Search for a target ionisation energy among films that contain tantalum

The aim is to find, among 10 films that contain tantalum, one with an ionisation energy of 7.42 eV within 0.10 eV. Candidates are calculated one after the other with PBE in VASP.

Values of the band gap for all candidates were available from earlier calculations and are collected below.

```
candidate	crystal structure	film	band gap (eV)
TaNbO5(100)	Pmn2_1	9.6 Å	2.118
K2TaAgS4(010)	Fddd	13.5 Å	1.985
Ba2YTaO6(110)	Fm-3m	6.0 Å	2.140
Li2TaSbO6(11-20)	R-3	10.4 Å	2.231
TaAgS3(110)	Cmcm	9.9 Å	0.240
YTaPb2O6(010)	Amm2	12.4 Å	2.525
TaVO5(010)	P2_1/m	9.4 Å	1.191
YTaO4(010)	P2/c	11.1 Å	4.106
TaAlO4(001)	C2/m	12.4 Å	3.812
TaAlN2O(010)	Cc	6.1 Å	1.252
```

Since earlier results for films that contain tantalum mostly pair a larger band gap with a higher ionisation energy, the candidates are chosen accordingly. Starting with YTaPb2O6(010), the result is 5.73 eV. The result falls short of the target. The next candidate therefore has a larger band gap: YTaO4(010) (4.106 eV), which gives 7.53 eV. A straight line through the last two results puts the target at a band gap of about 4.009 eV. Of the remaining candidates, TaAlO4(001) comes nearest (3.812 eV) and gives 6.83 eV. After three runs, the search was closed without finding the sought crystal. The results indicate that a match requires band gap from 3.812 eV to 4.106 eV. None of the candidates not yet computed lies within these bounds. The best result was 7.53 eV, obtained for YTaO4(010).